Which of these 10 crystals that contain lutetium has a formation energy of -0.5120 eV/atom, within 0.0900 eV/atom? To find out, I calculate the formation energy for one candidate at a time with HSE06 in the unnamed plane-wave code. Earlier calculations give the volume per atom for every candidate, as follows:

```
candidate,structure,volume per atom (Å³)
Lu3Si5N9O,Pbcm,11.583
LuScNb2O8,I-4m2,13.508
LuSiO,R-3m,16.352
LuBiO4,I4_1/a,12.726
Lu2BiP,P4/nmm,28.781
LuNbO4,I4_1/a,11.934
Lu2SnTe,I-42d,40.191
Lu3MgO,Pm-3m,21.063
Lu3N2,R-3m,16.800
LuTaO4,Cmc2_1,13.094
```

What helps here is that, for crystals that contain lutetium, earlier results show a larger volume per atom mostly going with a higher formation energy. I picked candidates on that basis.

1. I started with Lu3Si5N9O, which gave -1.6292 eV/atom.
2. That is too low, so the next candidate has a larger volume per atom: Lu3MgO, with 21.063 Å³. It gave -1.1373 eV/atom.
3. The value is too low, so the next choice was Lu2BiP, whose volume per atom is larger at 28.781 Å³. It came out at -0.9838 eV/atom.
4. The result lies below the target. The next candidate was Lu2SnTe, with a larger volume per atom of 40.191 Å³, and it gave -0.5693 eV/atom.

Since that is close enough to -0.5120 eV/atom, this crystal is the one the search was meant to find, and the search ends after four runs.